To find which of 10 crystals of space group I-4m2 that contain sulfur came to a Debye temperature of 257.1 K, within 8.0 K, candidates were calculated singly in UPET with PET-OMAD-S.

Below, the already known mean atomic mass is listed for every candidate.

\begin{tabular}{lr}
\hline
candidate & mean atomic mass (u) \\
\hline
Zn2HgSe2S & 86.89 \\
MgZn2Se2S & 57.51 \\
Zn4BeS5 & 43.08 \\
Ga2CuPS2 & 49.68 \\
Sc2GeS4 & 41.54 \\
Hg5SeS4 & 121.02 \\
Cd7Se2S5 & 78.94 \\
Mg2CdS3 & 42.87 \\
Zn3Te2S & 80.57 \\
BeCd2Te2S & 86.85 \\
\hline
\end{tabular}

For crystals of space group I-4m2 that contain sulfur, earlier results indicated that the Debye temperature was mostly lower where the mean atomic mass was higher. This rule guided the search.

For the first candidate, Sc2GeS4, the result was 420.0 K.

Since the value exceeded the target, the next candidate was Zn2HgSe2S, with a higher mean atomic mass of 86.89 u. Its result was 227.6 K.

Drawing a straight line through the previous two results pointed to a mean atomic mass of about 79.94 u. Among those left, Zn3Te2S (80.57 u) was closest. Its result was 253.9 K.

This crystal matched the target of 257.1 K, and the search was ended after three runs.